The question here is at which pressure the lattice parameter b of Ba2SrTi3O9 (Cmmm) reaches 16.6596 Å, within 0.0300 Å. It is answered with MACE-MPA-0 calculations in MACE. For this question the available runs cover 0, 5, 10 and 20 GPa only.

The first run, at 0 GPa, gives 16.9706 Å. Given that pressure usually shortens the lattice parameters, a result that is too high calls for a move toward 10 GPa. The run there gives 16.6803 Å. This result lies within the tolerance, and the search ends.